Which pressure gives In2CoCu (P-6m2) the wanted lattice parameter c

The aim is to find the pressure at which In2CoCu (P-6m2) has a lattice parameter c of 8.1737 Å, to within 0.0090 Å. Calculations use PBEsol in the unnamed plane-wave code. Only the settings 0, 3, 6, 9 and 12 GPa can be computed, and the search is restricted to them.

We start at 9 GPa and obtain 8.0683 Å. Setting 3 GPa is tried next and gives 8.1463 Å. The choice follows from the last result being too low, since pressure usually shortens the lattice parameters. A straight line through the last two runs reaches the target at about 0.9 GPa. The nearest available setting is 0 GPa, which gives 8.1935 Å. No setting meets the tolerance. The target of 8.1737 Å lies between the results for 0 GPa and 3 GPa, which are neighbouring settings, but neither is close enough. The nearer one is 0 GPa, with 8.1935 Å. A straight line between the two results reaches the target at about 1.3 GPa.

The table below lists all runs described above, in the order in which they were made.

| pressure (GPa) | c (Å) |
|---|---|
| 9 | 8.0683 |
| 3 | 8.1463 |
| 0 | 8.1935 |